The density of GeSb2Te4 (I-4m2) is calculated at several values of pressure with MACE-MPA-0 in MACE, until it reaches 6.26 g/cm³ to within 0.01 g/cm³. The settings open to calculation are limited to 0, 0.5, 1 and 2 GPa.

At 0 GPa, the first calculation gives 6.11 g/cm³.

At this stage the result is too low. It is known that pressure raises the density, so the search moved to 1 GPa, which gave 6.26 g/cm³.

This meets the target within the tolerance, so the search is complete after two runs.